**Locating the target elastic constant C44 in a screen of crystals of two elements**

We look for a crystal among 17 crystals of two elements with an elastic constant C44 of 20.4 GPa, to within 2.0 GPa. Each run covers one candidate, with r2SCAN in GPAW 26.7.0. For each candidate, the mean nearest-neighbour distance from earlier calculations is listed below.

```
candidate,structure,mean nearest-neighbour distance (Å)
MgSe,wurtzite,2.57
LiZn,CsCl type,2.65
AlNi,R-3m,2.49
ScRu,CsCl type,2.77
HgSe,zinc blende,2.69
Cs3Sr,Cu3Au type,5.17
NbS,I4_1md,2.51
Zn6Mo,Fm-3m,2.70
ZrZn2,cubic Laves,2.75
LiGa,Fd-3m,2.69
TiC,zinc blende,2.04
NaCd,CsCl type,3.21
CaIn3,Cu3Au type,3.31
YSb,rock salt,3.10
LiPt,CsCl type,2.55
TaSi,rock salt,2.57
PbTe,rock salt,3.26
```

For crystals of two elements, earlier results link a larger mean nearest-neighbour distance mostly to a lower elastic constant C44. The next candidate is chosen accordingly.

1. The first calculation, for TiC, gives 68.2 GPa.
2. Above target. The next candidate, NaCd, has a larger mean nearest-neighbour distance of 3.21 Å and gives 18.6 GPa.

This crystal fits the target within tolerance, so the search stops here.